At which pressure does the band gap of K2Te (antifluorite) come to 2.48 eV, to within 0.02 eV? This question is addressed through PBE calculations carried out in FLEUR. The structures used here were relaxed beforehand with PBEsol. Calculations can be carried out only at the following settings: 0, 1.5, 3 and 4.5 GPa.

The initial run was made at 0 GPa and produced 2.27 eV. The starting setting was the most extreme one available. Its value fell short of the target. Settings on the far side do not exist, so the search moved the other way. With 1.5 GPa, the value is 2.47 eV. The tolerance is met, and the search is accordingly closed.